Sifting through crystals of space group P-4m2 in pursuit of a given mean nearest-neighbour distance

The task is to find, among 13 crystals of space group P-4m2, one with a mean nearest-neighbour distance of 2.173 Å, give or take 0.030 Å. Candidates are calculated one by one with PET-OMat-S+D3(BJ) in UPET 0.3.1.

Each candidate comes with a known mean atomic mass, listed here:

```
candidate  mean atomic mass (u)
Ga3InSb4                  101.4
NbAlO4                     30.6
MgHgSe2                    95.7
AlInBi2                   139.9
YScN2                      40.5
ZnCdO2                     52.4
Mg2SeS                     39.9
CdHgBr4                   105.4
MgZnO2                     30.4
Zn3CdSe4                   78.1
GaInSb2                   107.0
CdHgI4                    136.8
Ga3InP4                    56.0
```

Previous results for crystals of space group P-4m2 suggest a useful rule: where the mean atomic mass is higher, the mean nearest-neighbour distance is mostly larger too. The search makes use of this.

The first candidate is Ga3InP4, with a mean nearest-neighbour distance of 2.388 Å.

The last result is too high. Going to a lower mean atomic mass means MgZnO2, with 30.4 u, and its result is 1.978 Å.

A straight line through the last two results puts the target at a mean atomic mass of about 42.6 u. The nearest of the remaining candidates is YScN2, at 40.5 u, and it gives 2.158 Å.

With that result, the search has found its crystal, after three runs.